Calculations with GFN1-xTB in tblite 0.8.0 are used to find at which pressure the minimum optical phonon frequency of BN (P-6m2) comes to 15.1 cm⁻¹, within 0.6 cm⁻¹. Runs could be performed at 0, 0.5, 1 and 1.5 GPa and at no other settings.

A first calculation at 0 GPa gives 10.8 cm⁻¹. With the first run placed at the extreme end of the range and its result too low, the search could only move in one direction. 0.5 GPa was therefore tried next, giving 15.5 cm⁻¹. The result falls within the tolerance, which concluded the search. Interpolating between the runs places the exact value of 15.1 cm⁻¹ at about 0.457 GPa.